We search 16 crystals that contain sulfur for one with a band gap of 2.19 eV, within 0.09 eV, and calculate each candidate in turn with PBE+D4 in CP2K. We take the structures from an earlier relaxation with PBEsol.

The following table gives the mean atomic mass, known in advance, for each candidate.

```
candidate     structure  mean atomic mass (u)
In5Te3S2         I4/mmm                102.10
ZnS           NiAs type                 48.72
Al2Cu2SeS3           C2                 44.53
Zn5Te3S2            R3m                 77.38
Zn2Hg2TeSe2S        R3m                106.19
Zn5SeS4             R3m                 53.41
Cd6TeSe2S3           Cm                 88.02
La8Se3S3N4           Pm                 83.36
ZnS                 R3m                 48.72
Na2S               Pnma                 26.01
MgZn3S4              Pm                 43.59
Ga2Cu2SeS3           C2                 55.21
Zn2Hg2Te2SeS       P3m1                112.27
Zn4Te2SeS            C2                 78.47
MgCd4Se4S          Imm2                 82.19
Mg4As2S          P4/mmm                 39.87
```

The choice of candidates follows earlier results for crystals that contain sulfur, in which those with a higher mean atomic mass mostly show a smaller band gap.

The first candidate is Zn2Hg2TeSe2S, and its band gap comes out as 0.00 eV. Since the value is too low, we try Mg4As2S, which has a lower mean atomic mass (39.87 u). It gives 0.00 eV. The result is too low. Next comes Na2S, whose mean atomic mass is lower at 26.01 u, and it yields 2.24 eV. This crystal meets the target of 2.19 eV, so the search ends after three runs.